# Tuning the mean nearest-neighbour distance of CaSe (rock salt) through the share of Se replaced by Te

Sought is the share of Se replaced by Te at which CaSe (rock salt) has a mean nearest-neighbour distance of 3.149 Å (within 0.010 Å). Calculations with PBEsol in Quantum ESPRESSO are used for this. The runs are restricted to 0, 25, 50, 75 and 100 %.

A first run at 0 % gives 2.934 Å.
Too low a value was returned by the first run, made at an extreme setting. This left settings on a single side, of which 50 % was taken next. It gave 3.048 Å.
About 94 % is obtained as a linear estimate from the last two runs. 100 % is the nearest setting available, and 3.146 Å is found there.
The target of 3.149 Å is reached within the tolerance. No further settings were tried.